### Required pressure for a target lattice parameter b in MgGe2PbN4 (Cm)

We need the pressure that brings the lattice parameter b of MgGe2PbN4 (Cm) to 5.6285 Å, within 0.0070 Å. Runs are made with PBE+D3 in CP2K 2026.2. Results can be obtained only for 0, 2.5, 5, 7.5 and 10 GPa.

First run, at 0 GPa: 5.6689 Å.

It is known that pressure usually shortens the lattice parameters. The value is too high, so 2.5 GPa is the next setting. It gives 5.6248 Å.

This is within the tolerance. The search ends after two runs.